For MnB2 (P6/mmm), we vary the biaxial strain in the (0001) plane until the maximum atomic spin moment matches 2.132 μB to within 0.004 μB, calculated with PBEsol in VASP 6.6.1. The accessible settings are restricted to -1.6, -0.8, 0, +0.8 and +1.6 %.

The search begins at +1.6 %, with a result of 2.214 μB. The first run used a setting at one end of the available range and gave a value above the target, so only settings on one side remain. The next run, at 0 %, gives 2.175 μB. Linear estimation from the two latest runs gives about -1.76 %. The nearest available setting is -1.6 %, which returns 2.130 μB. The search is complete after three runs, since this value matches the target within the tolerance.